### Which of the crystals of space group P3m1 that contain sulfur has the wanted density?

In this part we want to find which of 11 crystals of space group P3m1 that contain sulfur has a density of 9.166 g/cm³, within 0.200 g/cm³. The density is calculated for one candidate at a time with rev-vdW-DF2 in VASP.

The known mean atomic mass values of the candidates are these:

| candidate | mean atomic mass (u) |
|---|---|
| ZrTi3Se4S4 | 56.6 |
| ZrWSe2S2 | 82.9 |
| SnTeS | 92.8 |
| TiMoSe3S | 68.8 |
| Pt3ReSe7S | 113.0 |
| Nb3MoSe6S2 | 76.1 |
| WSeS | 98.3 |
| Re2TeSe2S | 115.0 |
| Ge4TeSe4S3 | 69.2 |
| Zr3Se2S4 | 62.2 |
| W3MoSe3S5 | 87.1 |

For crystals of space group P3m1 that contain sulfur, a higher mean atomic mass usually goes along with a higher density, based on earlier results. This helped us choose the next candidate.

The first candidate is Nb3MoSe6S2, and its density comes out as 6.023 g/cm³.

That falls short of the target. Moving to a higher mean atomic mass, we tried Pt3ReSe7S at 113.0 u, which gives 9.130 g/cm³.

This matches 9.166 g/cm³ within the tolerance, so the search is over.